Consider 14 films with (010) faces that contain arsenic. Using HSE06@PBE in GPAW 26.7.0, we calculate the electron affinity candidate by candidate until one reaches 3.534 eV within 0.030 eV. We start from structures that had already been relaxed with PBEsol.

The table below lists, for each candidate, the band gap obtained in earlier calculations.

```
candidate          crystal structure    film  band gap (eV)
Al2In3As2P3(010)                  Cm   8.2 Å          1.956
Al3SbAsP(010)                     Cm   4.1 Å          2.539
Al2Ga2SbAsP2(010)                 Cm   4.0 Å          2.402
SiGeAs2O(010)                     Cc  12.7 Å          1.518
AlInAsP(010)                      Cc   4.1 Å          2.559
Al6SbAs3P2(010)                   Cm  18.1 Å          1.303
Al2GaIn2As5(010)                  Cm   4.1 Å          2.323
Al3Ga2As3P2(010)                  Cm   5.9 Å          0.988
Ga5As3P2(010)                     Cm   3.9 Å          2.321
AlGaInAs3(010)                  Imm2   4.1 Å          2.059
Al5As4P(010)                      Cm   8.0 Å          1.845
AlGa3SbAs3(010)                   Cm   4.1 Å          2.126
Ga3As2P(010)                    Imm2  11.8 Å          1.575
Ga4Sb2AsP(010)                    Cm  10.3 Å          1.186
```

Earlier results for films with (010) faces that contain arsenic show that band gap and electron affinity mostly move in opposite directions, so that a larger band gap tends to go with a smaller value of electron affinity. We use this to guide the choice among the candidates.

1. Beginning with AlGa3SbAs3(010), we find 3.417 eV.
2. This is too low, so we turn to a crystal with a smaller band gap: Al2In3As2P3(010), whose band gap is 1.956 eV. It gives 3.722 eV.
3. If the last two results are joined by a straight line, the target falls at a band gap of about 2.061 eV. The remaining candidate closest to this is AlGaInAs3(010), with 2.059 eV, and we find 3.529 eV.

This is the crystal we were looking for, and it took three runs to find it.